### SbI3 (single layer): finding the right biaxial strain in its plane for a target maximum zone-centre phonon frequency without LO shift

Goal for SbI3 (single layer): find the biaxial strain in its plane at which its maximum zone-centre phonon frequency without LO shift reaches 164.92 cm⁻¹, within 0.40 cm⁻¹. We calculate this with PET-OMat-S in UPET. The available settings are limited to -1.6, -0.8, 0, +0.8 and +1.6 %, and the answer must be sought among these.

The first run, at 0 %, gives 167.91 cm⁻¹. That is too high, and one run doesn't show which way to go, so we tried +1.6 % next. It gives 163.75 cm⁻¹. The linear estimate says about +1.15 %. We ran the nearest available setting, +0.8 %, and got 165.80 cm⁻¹. No setting hits the target. +0.8 % and +1.6 % are neighbours and their results bracket 164.92 cm⁻¹, yet both miss the tolerance. Best of the two is +0.8 % with 165.80 cm⁻¹. Interpolating linearly, the target would be reached at about +1.14 %.